Using r2SCAN in the unnamed code, we search for the strain along [1-100] under uniaxial stress that gives AlGa3In2N6 (P31m) a uniaxial stress of 6.991 GPa, within a tolerance of 0.700 GPa. Keep in mind that the runs are limited to -3, -1.5, +1.5 and +3 %.

The first run, at −3 %, gives −7.829 GPa. So far the result is too low. We know that more stretching needs more tensile stress. That points us to −1.5 %, and this run gives −3.793 GPa. A straight line through the last two runs reaches the target at about +2.5 %. The nearest available setting is +3 %, and it gives 6.904 GPa. This lands close enough to 6.991 GPa, and we stop.